For CaAl2 (cubic Laves), the pressure is adjusted until the change in volume per atom comes to -1.6 %, within 0.1 %. The change in volume per atom is calculated with PBEsol in VASP. Runs are available only at 0.5, 1, 1.5 and 2 GPa.

The first setting is 0.5 GPa. It gives -0.8 %. The starting setting was the most extreme one available. Its value exceeded the target. Settings on the far side do not exist, so the search moved the other way. With 1.5 GPa, the value is -2.4 %. A straight line through the last two runs reaches the target at about 1.00 GPa. The nearest available setting is 1 GPa. It gives -1.6 %. The search finished after three runs. The last result is within the tolerance.